## Tuning the electronic permittivity of CsCaI2Br (Pmmm) by biaxial strain in the (001) plane

Using VASP and PBEsol, a series of runs was performed on CsCaI2Br (Pmmm) to locate the biaxial strain in the (001) plane at which its electronic permittivity equals 3.50 within 0.01. Runs can be carried out at -2, -1, 0, +1 and +2 % and at no other settings.

The first run, at 0 %, gives 3.53.

Being above the target, the first value does not by itself indicate how to proceed, so +2 % is tried next and gives 3.46.

From a linear estimate based on the last two runs, about +0.9 % is expected to give the target. The calculation is therefore run at +1 % and returns 3.50.

This agrees with the target of 3.50 within the tolerance, and the search ends after three runs.